## VMoSe2S2 (P-6m2): density as a function of pressure

The aim was to find the pressure at which the density of VMoSe2S2 (P-6m2) reached 5.779 g/cm³, within 0.020 g/cm³. This was determined by calculations with PBE+D3(BJ) in VASP 6.6.1. The calculations were restricted to 0, 1.5, 3 and 4.5 GPa, and no other settings were available.

Starting at 0 GPa, the calculation gave a value of 5.612 g/cm³. The current value was too low, and because pressure raises the density, the search turned to the side this implied. At 3 GPa the result was 5.910 g/cm³. A straight line through the last two results reached the target at about 1.7 GPa. The nearest available setting was 1.5 GPa, which gave 5.775 g/cm³. This value satisfied the tolerance set for the target, and the search finished after three runs in total.